We want to find the biaxial strain in the (001) plane at which GeBiSbTe4 (P2) has an in-plane stress of -0.361 GPa, to within 0.080 GPa. The calculations are done with SevenNet-l3i5 in SevenNet. Keep in mind that calculations are possible at -2.4, -1.2, +1.2 and +2.4 % and at no other settings.

Run 1 is made at +1.2 %. Result: 0.365 GPa. Known from physics: more stretching needs more tensile stress. With the current value too high, the search moves to -2.4 % and obtains -0.846 GPa. A straight line through the last two runs reaches the target at about -1.0 %. The nearest available setting is -1.2 %, which gives -0.405 GPa. This lies within the tolerance around the target of -0.361 GPa, so the search ends after three runs.